For FeBr2 (single layer), the biaxial strain in its plane that brings the work function to 5.156 eV within 0.005 eV was sought through calculations with PBEsol in VASP 6.6.1. Only the values 0, +1, +2 and +3 % can be sampled in the calculations.

The search was begun at 0 %, where 5.121 eV was obtained.
With the first run placed at the end of the range and its value found to be too low, the settings on one side were excluded. The calculation at +2 % followed and gave 5.191 eV.
A straight line through the last two runs reaches the target at about +1.0 %. The nearest available setting, +1 %, gave 5.156 eV.
The target of 5.156 eV was thus met within the tolerance, and no further runs were made.